The strain along [001] under uniaxial stress at which Si2GeO6 (C2) reaches a chosen uniaxial stress

At which strain along [001] under uniaxial stress does Si2GeO6 (C2) have a uniaxial stress of -0.66 GPa, within 0.10 GPa? To find out, we run PET-OMAD-S calculations in UPET 0.3.1 at several settings. Calculations are available only at -1.5, -0.75, +0.75 and +1.5 %, so the answer has to be chosen from among these settings.

A first calculation at -1.5 % yields -1.29 GPa. The result up to now is too low. It is known that more stretching needs more tensile stress, so the setting should be changed in that sense, and we therefore try -0.75 %, obtaining -0.62 GPa. With this result inside the tolerance, the search is finished.